Screening crystals that contain tellurium for a particular effective hole mass

Calculations with PBE in VASP are used to identify which of 12 crystals that contain tellurium reaches an effective hole mass of 0.16 mₑ, within 0.02 mₑ. The candidates are treated one at a time. Earlier calculations provide the band gap of each candidate, as listed below.

| candidate | structure | band gap (eV) |
|---|---|---|
| Mg2Cd3HgTe6 | Cm | 0.8 |
| TeO2 | P2_12_12_1 | 2.9 |
| MgZn5Sn2Te8 | P3m1 | 0.7 |
| Pb4AsTe2Br | P-1 | 0.3 |
| Pb8Te3Se3S2 | Pm | 0.8 |
| Mg6Te2SeS3 | P3m1 | 1.4 |
| MgCd3Te4 | Amm2 | 0.9 |
| Zn2Pb2Te3Se | R3m | 0.8 |
| Mg2Zn5CdTe8 | R3m | 0.9 |
| Pb4Te3Se | P3m1 | 1.0 |
| Cd8TeSe6S | F-43m | 0.4 |
| K6HgTe4 | P6_3mc | 1.3 |

Among crystals that contain tellurium, previous calculations indicate that a larger band gap usually goes with a larger effective hole mass. This trend informs which candidate to examine next. Calculated first, TeO2 has an effective hole mass of 3.51 mₑ. The last result lies above the target, which points to a crystal with a smaller band gap. Pb4AsTe2Br, at 0.3 eV, produces 0.15 mₑ. This crystal fulfils the requirement, and no further candidates need to be examined.